### Search among crystals of three elements for a target density

This entry searches 9 crystals of three elements for a density of 4.17 g/cm³ within 0.30 g/cm³. Each candidate is calculated in turn with PBEsol in VASP. Known values of mean atomic mass for all candidates:

| candidate | mean atomic mass (u) |
|---|---|
| Mn3Te2Se (Imm2) | 83.16 |
| Zr2FePt3 (R-3m) | 137.26 |
| Mg2FeH6 (Fm-3m) | 12.28 |
| Rb3As5O9 (P31m) | 45.59 |
| Co3NiSi8 (I4/mmm) | 38.35 |
| CoAgMo6 (Pm-3) | 92.81 |
| MnZnSe2 (P-3m1) | 69.56 |
| Sr3SiO (Pm-3m) | 61.39 |
| MgSnSb2 (R3m) | 96.63 |

Within crystals of three elements, earlier data link a higher mean atomic mass with a higher density in most cases. This guides the choice, and the rule is not applied beyond crystals of three elements. The first candidate is Rb3As5O9, with a density of 3.66 g/cm³. Too low: the search moves to a higher mean atomic mass, choosing Sr3SiO (61.39 u). The result is 4.09 g/cm³. The value lies within the tolerance, so this crystal is the answer to the search.